### Finding the biaxial strain in the (010) plane that gives ZnAl6SiN8 (Pm) a chosen strain normal to the plane

The strain normal to the plane of ZnAl6SiN8 (Pm) is to be brought to 1.021 %, within 0.090 %, by choosing the biaxial strain in the (010) plane. PET-OMat-S calculations in UPET are used. The possible settings are -1.5, -0.75, +0.75 and +1.5 %. Values between them were not calculated.

The first run is made at −0.75 %. The result is 0.472 %.

The result so far was too low. Since a crystal that is stretched in a plane usually gets thinner across it, the next run used −1.5 %. It gave 1.001 %. The value is within the tolerance of the target, so the search stopped.